The aim here is to find the strain along [0001] under uniaxial stress at which LaRu3Si2 (P6/mmm) has a volume per atom of 16.88 Å³, within 0.01 Å³, using MACE-MPA-0 calculations in MACE. No intermediate settings are available, as runs are limited to -3, -1.5, 0, +1.5 and +3 %.

The first run, at 0 %, gives 16.97 Å³.

At this point the result is too high. It is known that stretching a crystal usually gives it more volume, so the search moves to -3 %, obtaining 16.88 Å³.

That is within the tolerance of the target value, and no further runs are needed.